Target electron affinity within single layers that contain sulfur

The search covers 8 single layers that contain sulfur. Its aim is an electron affinity of 4.991 eV, within 0.070 eV. Each step is one calculation with PBEsol in Quantum ESPRESSO. Before these calculations, all structures were relaxed with PBE. The following table shows the band gap for each candidate. The values come from earlier calculations.

| candidate | band gap (eV) |
|---|---|
| Ti2SeS3 | 0.420 |
| NbReS4 | 1.215 |
| CuInS2 | 1.071 |
| NbReWS6 | 1.305 |
| TiS2 | 0.665 |
| HfSnS4 | 0.283 |
| WMoSe2S2 | 1.573 |
| GeSn2S6 | 1.203 |

Earlier results for single layers that contain sulfur show a trend. Those with a larger band gap mostly have a smaller electron affinity. This guides the choice of candidate.

For Ti2SeS3, the first candidate, the electron affinity is 5.943 eV. The target is lower. Hence GeSn2S6 is tried, whose band gap is larger at 1.203 eV. Its value is 5.487 eV. The value is too high. The search moves to a larger band gap. For NbReWS6, with 1.305 eV, the result is 4.481 eV. The linear estimate from the last two results is a band gap of roughly 1.253 eV. NbReS4, with 1.215 eV, is the closest of those left, and its result is 4.550 eV. The search ends without a match. The results so far and the rule that guided the search place the wanted band gap between 1.203 eV and 1.215 eV. No untried candidate has a band gap in that range. The closest result was that of NbReS4, at 4.550 eV.